The task is to find which of 12 crystals that contain sulfur has a band gap of 2.619 eV, within 0.100 eV. Single-candidate runs with r2SCAN+D3(BJ)-ATM in the unnamed code are used. The calculations used structures previously relaxed with PBE. Known mean atomic mass of the candidates:

| candidate | mean atomic mass (u) |
|---|---|
| ZnHg2SeS2 (P3m1) | 101.6 |
| TaVS5 (Pm) | 56.0 |
| Mg6ZnS7 (R-3m) | 31.1 |
| Mg2Zn3SnSe3S3 (P31m) | 58.0 |
| NaSbTeS (Pmm2) | 76.1 |
| In4TeS3 (Pm) | 85.4 |
| In4SeS3 (Pm) | 79.3 |
| Ag2S (Cmcm) | 82.6 |
| MgZn3Se2S2 (P3m1) | 55.3 |
| ZnS (P6_3mc) | 48.7 |
| HfSeS (R3m) | 96.5 |
| In8TeSeS6 (Cm) | 82.3 |

The selection uses a trend seen in earlier results for crystals that contain sulfur: a higher mean atomic mass mostly comes with a smaller band gap.

ZnHg2SeS2 is taken first. Result: 0.000 eV. Below target, so the next choice is ZnS, with a lower mean atomic mass of 48.7 u. It yields 2.589 eV. With a deviation from 2.619 eV inside the tolerance, this crystal is the one sought.